This work finds, by PBE calculations with Quantum ESPRESSO, the pressure for which the density of AlAs (zinc blende) equals 3.65 g/cm³ to within 0.01 g/cm³. Within this study, simulations are restricted to 0, 1, 2 and 4 GPa.

Starting from 2 GPa, the result is 3.69 g/cm³. Physical reasoning sets the next step: pressure raises the density. As the value is too high, the search continues at 1 GPa and obtains 3.64 g/cm³. With 3.64 g/cm³ at 1 GPa, the target of 3.65 g/cm³ is reached in two runs. Exactly 3.65 g/cm³ corresponds, by interpolation, to roughly 1.20 GPa.